Which of the tungsten-doped crystals that contain nitrogen has the wanted substitution energy

Among 10 tungsten-doped crystals that contain nitrogen, I looked for one with a substitution energy of 3.309 eV to within 0.100 eV, running PBE in Quantum ESPRESSO on one candidate after the other. For each candidate, the distance to the site's neighbours from earlier calculations is as follows.

| candidate | crystal structure | defect | mean distance to neighbours (Å) |
|---|---|---|---|
| ZrN | I4/mmm | W-doped, −0.75% biaxial strain in the (001) plane, cell of 32 atoms | 2.274 |
| MoN | P6_3mc | W-doped, cell of 32 atoms | 2.168 |
| TaN | P6_3/mmc | W-doped, cell of 32 atoms | 2.191 |
| ZrHfN2 | P4/mmm | W-doped, cell of 32 atoms | 2.300 |
| TiMoN2 | P-6 | W-doped, cell of 36 atoms | 2.121 |
| ScN | rock salt | W-doped, cell of 32 atoms | 2.152 |
| NbMoCN | P3m1 | W-doped, cell of 36 atoms | 2.215 |
| TaNbCN | Pmm2 | W-doped, cell of 32 atoms | 2.216 |
| ZrTi2N3 | I4/mmm | W-doped, cell of 30 atoms | 2.223 |
| Zr2HfCN2 | I4mm | W-doped, cell of 30 atoms | 2.295 |

Among tungsten-doped crystals that contain nitrogen, a larger distance to the site's neighbours has mostly gone with a higher substitution energy in earlier results, so the next candidate is chosen accordingly.

1. First up is W-doped TiMoN2. Its substitution energy comes out at 0.130 eV.
2. To bring the value up, the next candidate has a larger distance to the site's neighbours: W-doped ZrTi2N3 (2.223 Å). The result is 3.368 eV.

With this result inside the tolerance, the search is complete after two runs.